Status of the search among crystals that contain indium for a wanted density

The task is to find, among 14 crystals that contain indium, a crystal whose density is 6.545 g/cm³ to within 0.100 g/cm³. Each candidate is calculated separately using SIESTA 5.4.2 with revPBE.

The candidates are listed below with their known values of mean atomic mass.

```
candidate	structure	mean atomic mass (u)
YZn2InSi2N6	P1	39.6
Sc2InN3	P-3m1	41.1
Al3In3Co2Cu2	Pm	67.0
Ga2InAsP2	Imm2	65.2
Sc3InN4	R-3m	38.2
InPN2O	Cm	38.0
InSi	rock salt	71.5
In2Ge2O7	C2/m	44.3
InBP2	P3m1	46.9
In3Sn	I4/mmm	115.8
Al3In3Co2CuAu	Pm	80.4
GaInO3	R32	46.5
YIn2N3	P-3m1	60.1
InAuSn3	Cc	133.6
```

For crystals that contain indium, the density is mostly higher where the mean atomic mass is higher, according to earlier results. This guided my choice.

The first calculation, for Ga2InAsP2, gives 4.412 g/cm³.

The value is too low. So the next pick is In3Sn, whose mean atomic mass is higher, at 115.8 u. It gives 6.615 g/cm³.

I therefore ended the search here, since this is the crystal I set out to find.